Target band gap of Ga4P3N (P-4m2): scan over shear strain between [100] and [001]

We searched for the shear strain between [100] and [001] that brought the band gap of Ga4P3N (P-4m2) to 0.32 eV, within 0.01 eV, using rev-vdW-DF2 calculations in CP2K. Structural relaxation had been carried out earlier with PBE, and the relaxed structures were used as given. Runs were limited to 0, +2.25, +4.5 and +6.75 %, and the answer was sought among these settings only.

The search began with a run at 0 % and a result of 0.41 eV.

The first result, obtained at the end of the available range, was too high. Only one direction was left to search, and +2.25 % was tried next. It gave 0.39 eV.

The result improved but still missed the target, so the search moved further, to +6.75 %, giving 0.32 eV.

This was close enough to the target, and we stopped the search at that point.